Which of the 15 crystals of two elements has a maximum zone-centre phonon frequency without LO shift of 472 cm⁻¹, within 20 cm⁻¹? We calculate the maximum zone-centre phonon frequency without LO shift of one candidate after another with PBE+D4 in CP2K 2026.2.

We begin from the mean nearest-neighbour distances obtained in earlier calculations, shown for each candidate in the table that follows.

| candidate | mean nearest-neighbour distance (Å) |
|---|---|
| InP (zinc blende) | 2.56 |
| Te5Se (C2) | 2.84 |
| InAs (zinc blende) | 2.66 |
| CuCl (zinc blende) | 2.33 |
| SiO2 (P3_221) | 1.62 |
| AgI (rock salt) | 3.03 |
| CsAu (CsCl type) | 3.74 |
| AlN (rock salt) | 2.01 |
| CuO (P4_2/mmc) | 1.95 |
| CdS (wurtzite) | 2.54 |
| GaSe (P-6m2) | 2.46 |
| CuSe3 (P4/mmm) | 2.42 |
| AgBr (rock salt) | 2.87 |
| K3Ba (Fm-3m) | 4.51 |
| BaHg (CsCl type) | 3.59 |

For crystals of two elements, earlier results indicate that the mean nearest-neighbour distance and the maximum zone-centre phonon frequency without LO shift mostly move in opposite directions, with a larger mean nearest-neighbour distance going with a lower maximum zone-centre phonon frequency without LO shift. We let this guide the search.

We start with GaSe and obtain a maximum zone-centre phonon frequency without LO shift of 335 cm⁻¹.

Since the result is below the target, we turn to a crystal with a smaller mean nearest-neighbour distance, namely AlN (2.01 Å). It gives 478 cm⁻¹.

This crystal satisfies the target of 472 cm⁻¹, which ends the search.